The question was what pressure brings the longitudinal speed of sound of Si2N2O (Cmc2_1) to 8.547 km/s, give or take 0.050 km/s. I searched for the answer with PBEsol in VASP. Any run I do has to be at one of 0, 4, 8 and 12 GPa, as no other settings are possible.

At 0 GPa, the first result was 9.482 km/s.
The value from my first run was too high, and that run had used the last setting available in that direction. That left one side only, so I tried 8 GPa and got 8.541 km/s.
Close enough to the target, so I stopped here.